**Which of the single layers has the wanted electron affinity**

We searched 10 single layers for one with an electron affinity of 3.936 eV, within 0.050 eV, computing the electron affinity of each candidate in turn with optB86b-vdW in VASP. We took structures that had already been relaxed with rev-vdW-DF2. Earlier calculations provide the band gap for the candidates, as summarised in the table.

<table>
<tr><th>candidate</th><th>band gap (eV)</th></tr>
<tr><td>GeSe</td><td>1.13</td></tr>
<tr><td>MoTe2</td><td>1.11</td></tr>
<tr><td>WTeSe</td><td>1.18</td></tr>
<tr><td>Ge2SeS</td><td>1.39</td></tr>
<tr><td>ZrSe2</td><td>0.44</td></tr>
<tr><td>MoTeSe</td><td>1.16</td></tr>
<tr><td>PtSeS</td><td>1.45</td></tr>
<tr><td>GeSnSb4Te8</td><td>0.55</td></tr>
<tr><td>BN</td><td>4.21</td></tr>
<tr><td>GeS</td><td>1.60</td></tr>
</table>

For single layers, earlier results show a smaller electron affinity mostly where the band gap is larger, so this trend guides the search. For WTeSe, the first candidate, the electron affinity is 3.807 eV. As this falls short of the target, we moved to MoTe2, a crystal with a smaller band gap (1.11 eV), which gives 3.953 eV. The target, 3.936 eV, is thus matched within the tolerance, and the search ends with this crystal after two runs.